The question here is which strain along [11-20] under uniaxial stress brings the volume per atom of MgZnTe2 (R3m) to 31.86 Å³, with a tolerance of 0.01 Å³. The runs were done with vdW-DF-cx in SIESTA. Only the settings -1.5, -1, -0.5 and 0 % are available for runs.

The search begins with a run at 0 %, which gives 31.92 Å³. The current result is too high. We know that stretching a crystal usually gives it more volume, so we move to -1 %, and the value there is 31.79 Å³. A linear estimate from the last two runs puts the target near -0.46 %. We run at -0.5 %, the closest setting available, and get 31.86 Å³. This result is close enough to 31.86 Å³, so we stop here.